Finding the strain along [110] under uniaxial stress that gives Zr3HfO8 (P-4m2) the wanted density

Which strain along [110] under uniaxial stress gives Zr3HfO8 (P-4m2) a density of 7.39 g/cm³, within 0.01 g/cm³? Calculations with PBEsol in Quantum ESPRESSO 7.5 settle this. Only -3, -2, -1 and 0 % are available as settings for the runs.

The first run, at 0 %, gives 7.27 g/cm³. So far the result is too low. We know that stretching a crystal usually lowers its density, so the next run uses −2 % and gives 7.35 g/cm³. From the last two runs, a linear estimate gives about −3.0 %. The nearest setting we can use is −3 %, and it gives 7.39 g/cm³. With this result inside the tolerance, the search is complete.

The table gives the full list of runs in the order in which they were made.

```
strain (%)  density (g/cm³)
0                      7.27
−2                     7.35
−3                     7.39
```